**Crystals that contain zinc screened by Young's modulus**

One candidate at a time, PBEsol calculations in VASP give the Young's modulus of 9 crystals that contain zinc until one reaches 48.8 GPa, within 2.0 GPa. Known from earlier calculations, the volume per atom values of the candidates are as follows.

| candidate | structure | volume per atom (Å³) |
|---|---|---|
| ZnCd5Se3S3 | P3m1 | 25.49 |
| Sc3Zn2GaO8 | R-3m | 11.46 |
| ZnCd3TeS3 | R3m | 25.43 |
| ZnCdSe4 | P2_1/c | 22.07 |
| MgZn2CdSe4 | P3m1 | 24.78 |
| Zn2TeSe | P3m1 | 25.16 |
| ZnCd2HgTe4 | Cm | 32.63 |
| Y3Zn2Tl | P-3m1 | 23.40 |
| ZnCdSeS | R3m | 23.50 |

For crystals that contain zinc, a larger volume per atom has mostly come with a lower Young's modulus in earlier results, and the choice uses this.

First up: ZnCdSeS. Result: 58.0 GPa. Above target, so MgZn2CdSe4 is chosen for its larger volume per atom of 24.78 Å³. It yields 52.4 GPa. The last two points suggest, on a straight line, a volume per atom of about 25.60 Å³. With 25.49 Å³, ZnCd5Se3S3 is the closest remaining choice, giving 48.5 GPa. The search ends here, after three runs. This crystal is the one sought.